**Matching a wanted shear modulus within crystals that contain scandium: a computational search**

This search covers 10 crystals that contain scandium and targets a shear modulus of 25.06 GPa within 5.00 GPa. The shear modulus is calculated for each candidate in turn, with PET-OMAD-S in UPET 0.3.1.

Earlier calculations provide the following mean nearest-neighbour distances for the candidates.

```json
[
  {"candidate": "Sc5AlN6", "structure": "P-6m2", "mean nearest-neighbour distance (Å)": 2.10},
  {"candidate": "Sc2GaCu", "structure": "P4/mmm", "mean nearest-neighbour distance (Å)": 2.83},
  {"candidate": "ScTaInC", "structure": "P6_3mc", "mean nearest-neighbour distance (Å)": 2.40},
  {"candidate": "Sc7AlN8", "structure": "Cmmm", "mean nearest-neighbour distance (Å)": 2.18},
  {"candidate": "ScCd", "structure": "CsCl type", "mean nearest-neighbour distance (Å)": 3.02},
  {"candidate": "Cs2ScCuBr6", "structure": "P4/mmm", "mean nearest-neighbour distance (Å)": 2.80},
  {"candidate": "Sc8AlInN10", "structure": "P2/m", "mean nearest-neighbour distance (Å)": 2.20},
  {"candidate": "ScAlRh2", "structure": "P4/mmm", "mean nearest-neighbour distance (Å)": 2.66},
  {"candidate": "Sc3AlN4", "structure": "P-6m2", "mean nearest-neighbour distance (Å)": 2.09},
  {"candidate": "RbScSe2", "structure": "R-3m", "mean nearest-neighbour distance (Å)": 2.88}
]
```

Earlier results for crystals that contain scandium show that those with a larger mean nearest-neighbour distance mostly have a lower shear modulus, which guides our choice among them.

Sc3AlN4 comes first, and its shear modulus is 78.64 GPa. The result is above the target. Next is ScAlRh2, with a larger mean nearest-neighbour distance of 2.66 Å, giving 77.69 GPa. The value is above the target. The next candidate should have a larger mean nearest-neighbour distance. RbScSe2 has 2.88 Å, and it gives 24.98 GPa. This crystal fits the search, and no further candidates need to be checked.